### Finding the share of Ru replaced by Rh at which AlRu (CsCl type) reaches a set maximum zone-centre vibration frequency

The task is to find the share of Ru replaced by Rh at which AlRu (CsCl type) has a maximum zone-centre vibration frequency of 343.8 cm⁻¹, within 0.6 cm⁻¹. The runs use PBEsol in VASP 6.6.1. Runs can be done only at 0, 33.3, 66.7 and 100 %.

Starting at 33.3 %, the result is 342.3 cm⁻¹. One run cannot tell which way raises the value, so the next is at 100 %. It gives 323.2 cm⁻¹.

Turning around after the wrong step, the run at 0 % gives 343.9 cm⁻¹. Since this lies within the tolerance of the target value, no further runs are needed. Between the runs, an interpolation gives about 2.1 % for exactly 343.8 cm⁻¹.